This memo tracks a search: for Zn3GaInO6 (R3m), what biaxial strain in the (0001) plane brings the volume per atom to 12.41 Å³ within 0.02 Å³? Each run uses MACE-MPA-0+D3(BJ) in MACE. The settings available for runs are 0, +1.2, +2.4 and +3.6 %, and only those.

Our first run is at 0 %. It comes out at 12.08 Å³.

So far the result is too low. We know that stretching a crystal usually gives it more volume, so that points to +2.4 % as the next setting. It gives 12.41 Å³. Close enough to the target of 12.41 Å³, so we are done after two runs.